Selecting among crystals that contain tin by minimum direct gap

This part of the data set looks for a crystal among 12 crystals that contain tin whose minimum direct gap is 2.884 eV, to within 0.200 eV. Candidates are calculated one after the other with HSE06@PBE in GPAW 26.7.0. The geometries come from an earlier relaxation with PBEsol and were kept as they were for the present calculations.

The following table lists the candidates together with their mean atomic masses, which were available beforehand.

```
candidate	structure	mean atomic mass (u)
Hf3SnO8	Immm	65.18
SiGe3Sn2N8	Pm	42.53
SiSn	zinc blende	73.40
SiSn	P3m1	73.40
Ba3MgSn4O12	Pmm2	55.16
ZrSnO4	Cmmm	45.66
MgZnGeSnO6	R3	37.70
Si6GeSnO16	C2	25.66
Sn2SeS	Pmn2_1	87.11
HfSnS4	Pmmn	70.91
Ca2ZrSnO6	Fm-3m	38.61
Na2CaSnO4	C2/m	33.60
```

The choice of candidates followed a trend seen in earlier results for crystals that contain tin, where a higher mean atomic mass mostly comes with a smaller minimum direct gap.

1. The first candidate is ZrSnO4, which gives 4.041 eV.
2. Being above the target, this calls for a higher mean atomic mass. The next candidate is therefore Ba3MgSn4O12, whose mean atomic mass of 55.16 u leads to 2.776 eV.

That result matches the target of 2.884 eV, so this crystal is the one that was sought.